Calculations with PBE in VASP 6.6.1 are used to determine the strain along [001] under uniaxial stress at which Ta2WMo3C6 (Cm) attains a density of 11.553 g/cm³, to within 0.010 g/cm³. Only the settings 0, +1.5, +3 and +4.5 % are open to calculation, which means that the value in question has to be located within this fixed set.

The first run, at +3 %, gives 11.472 g/cm³. It is known that stretching a crystal usually lowers its density. With the current value too low, this fixes the side on which the search must continue, and the run with +1.5 % returned 11.558 g/cm³. With this value inside the tolerance, the search comes to an end.